The goal here is to find the biaxial strain in the (110) plane at which Cu3N (ReO3 type) has a density of 6.31 g/cm³, within 0.01 g/cm³. We answer this with r2SCAN, using the unnamed plane-wave code. Keep in mind that the settings are fixed in advance. Only -1.6, -0.8, 0, +0.8 and +1.6 % can be used.

We start at +0.8 %. This gives 6.21 g/cm³.

At this point the value is too low. It is known that stretching a crystal usually lowers its density, so the search moves to 0 %. The result there is 6.26 g/cm³.

If we draw a straight line through the last two results, it meets the target at roughly -0.80 %. We use the closest setting, -0.8 %, and obtain 6.30 g/cm³.

This is within the tolerance, so the search ends after three runs.

The table below lists all the runs described above, in the order in which they were carried out.

| strain (%) | density (g/cm³) |
|---|---|
| 0.8 | 6.21 |
| 0 | 6.26 |
| -0.8 | 6.30 |